PBEsol calculations in Quantum ESPRESSO 7.5 locate the biaxial strain in the (0001) plane that gives LiRhO2 (R-3m) a Debye temperature of 460.47 K, within 0.50 K. We can run calculations only at -3, -2, -1 and 0 %.

Starting at 0 %, the result is 450.29 K. Because the first run sits at an end of the range and falls short, the search continues on the one remaining side. Setting −1 % follows and yields 452.84 K. Progress is in the right direction but insufficient, so we push on to −2 %. This gives 455.69 K. A straight line through the last two runs reaches the target at about −3.7 %. The nearest available setting is −3 %, which gives 460.45 K. The result lies within the tolerance, which ends the search after four runs.

The following table collects all runs from this study in the order they were carried out.

\begin{tabular}{lr}
\hline
strain (\%) & elastic Debye temperature (K) \\
\hline
0 & 450.29 \\
-1 & 452.84 \\
-2 & 455.69 \\
-3 & 460.45 \\
\hline
\end{tabular}